## Finding the right biaxial strain in the (0001) plane for the mean nearest-neighbour distance of MgZnSn2O6 (R3)

Our aim was to tune the biaxial strain in the (0001) plane until the mean nearest-neighbour distance of MgZnSn2O6 (R3) came within 0.002 Å of 2.061 Å. All runs were done in VASP with PBEsol. Only the settings -2.4, -1.2, 0, +1.2 and +2.4 % were possible for the runs.

We started at 0 % and got 2.038 Å. Since stretching a crystal usually moves its atoms apart and our value was too low, it made sense to try +1.2 % next. That run gave 2.049 Å. From a straight line through the last two runs we expect the target at about +2.5 %. The nearest setting is +2.4 %, giving 2.061 Å. This is close enough to 2.061 Å, and we are done after three runs.